The task is to find the share of O replaced by Se that gives ZnO (P4_2/mnm) a lattice parameter a of 6.55 Å within 0.07 Å. Each run is a PBE calculation in SIESTA. Calculations can only be done at 0, 25, 50, 75 and 100 %.

Starting at 0 %, the result is 5.58 Å.

The first result, taken at the outermost setting, was under the target. The search can only move one way from there, so 50 % followed, giving 6.31 Å.

The straight line through the two most recent points crosses the target at about 66 %. Running at 75 %, the nearest option, gives 6.57 Å.

With this result inside the tolerance, the search is complete after three runs.